### Candidate search for a given formation energy among crystals that contain magnesium

Search among 8 crystals that contain magnesium for a formation energy of −0.74 eV/atom, within 0.10 eV/atom. Method: r2SCAN in the unnamed code, one candidate per run. The volume per atom of each candidate is known from earlier calculations:

| candidate | structure | volume per atom (Å³) |
|---|---|---|
| Mg2BeCd2Te5 | R3m | 32.131 |
| MgAg2SnTe4 | I-42m | 33.664 |
| MgO | R3m | 11.834 |
| BaMgTi2O6 | R3m | 12.530 |
| Mg2Cd2SiSnO8 | Imm2 | 11.674 |
| Sr3Mg3N4 | P2/m | 18.343 |
| MgZn5S6 | Cm | 20.089 |
| LiMg14Zr | Amm2 | 22.345 |

Guide for the choice: in earlier results on crystals that contain magnesium, those with a larger volume per atom mostly had a higher formation energy.

MgO is calculated first: −2.85 eV/atom. That is too low. Next comes a crystal with a larger volume per atom: Mg2BeCd2Te5, at 32.131 Å³. It gives −0.69 eV/atom. This crystal satisfies the search for −0.74 eV/atom. Total: two runs.